Which of 15 crystals that contain zinc has a band gap of 1.5 eV, within 0.1 eV? Band gap is calculated for one candidate at a time with r2SCAN in VASP 6.6.1. All structures had been relaxed beforehand using LDA. Mean atomic mass is already known for each candidate:

| candidate | structure | mean atomic mass (u) |
|---|---|---|
| SrHf2ZnO6 | P4/mmm | 61 |
| Zn3HgSe4 | P-43m | 89 |
| MgZnCdHg3Te6 | P1 | 131 |
| Mn4Zn3Pd | Im-3m | 65 |
| Mg6ZnCdO8 | Cmmm | 28 |
| La2ZnGaAg4 | R-3m | 106 |
| MgHf2ZnO6 | R3 | 54 |
| TiZnMoO6 | Cm | 34 |
| Zn4Si3GeAs8 | P-4 | 64 |
| Zn4Si3GeN8 | P-4 | 33 |
| MgZn2CdO4 | Pm | 41 |
| MgZn4PbS6 | R3m | 57 |
| MgZnO2 | C2/m | 30 |
| ZnSiP2 | I-42d | 39 |
| Zn8Cd2TeSe4S5 | Pm | 68 |

Trend used for selection, valid for crystals that contain zinc: a higher mean atomic mass usually goes with a smaller band gap, according to earlier results. The search starts with MgZnO2, which gives 2.6 eV. Above target. A candidate with a higher mean atomic mass is taken: MgHf2ZnO6, mean atomic mass = 54 u, giving 5.2 eV. With MgHf2ZnO6, the search moved away from the target, showing that mean atomic mass is not all that counts. Since the value is above the target, La2ZnGaAg4 is chosen for its higher mean atomic mass (106 u). Result: 0.0 eV. Fitting a straight line to the last two points gives a mean atomic mass of about 91 u. Zn3HgSe4, at 89 u, is the nearest match left. It yields 1.2 eV. Below target. A candidate with a lower mean atomic mass is taken: Zn8Cd2TeSe4S5, mean atomic mass = 68 u, giving 1.6 eV. The result matches 1.5 eV, so this crystal is the one sought. The search ends after five runs.